For Sn (diamond), the share of Sn replaced by Si is sought at which the mean nearest-neighbour distance equals 2.355 Å within a tolerance of 0.030 Å. The calculations are done with PBE in GPAW. A run may be performed at each of the settings 0, 12.5, 62.5, 75 and 100 %, but at no other setting.

The initial calculation at 75 % yields 2.455 Å.

This exceeds the target. To learn which way to go, a second run is made at 100 %, which gives 2.371 Å.

This lies within the tolerance of the target value, and no further runs are needed.